PBE calculations in VASP 6.6.1 locate the biaxial strain in the (100) plane that gives Ti3NbSi4 (Pmmm) a density of 4.801 g/cm³, within 0.008 g/cm³. The setup permits calculations at -1.5, -0.75, 0, +0.75 and +1.5 % and at no other settings.

At 0 %, the first run yields 4.838 g/cm³.
The current result is too high, and stretching a crystal usually lowers its density. The search therefore tries +1.5 % next and obtains 4.759 g/cm³.
From the last two runs, a linear estimate gives about +0.70 %. The closest setting is +0.75 %, and it gives 4.798 g/cm³.
That meets the target of 4.801 g/cm³ within the tolerance, and the search stops.